We want to find the share of Ta replaced by Nb at which Ta2O5 (Pbam) has a formation energy of −2.7442 eV/atom, to within 0.0060 eV/atom, using PBEsol in VASP. Runs are only possible at the following settings: 0, 25, 50, 75 and 100 %.

Starting from 0 %, the result is −2.8089 eV/atom.

The first run used the setting at the very end of the range, and its result came out too low. That leaves only the settings on one side of it, so the next run used 25 %, which gave −2.7779 eV/atom.

A straight line through the last two runs reaches the target at about 52 %. The nearest available setting is 50 %, and it gives −2.7470 eV/atom.

The result is within the tolerance, which completes the search after three runs.

Here is the full list of runs from this page, kept in the order we ran them.

| share replaced (%) | formation energy (eV/atom) |
|---|---|
| 0 | −2.8089 |
| 25 | −2.7779 |
| 50 | −2.7470 |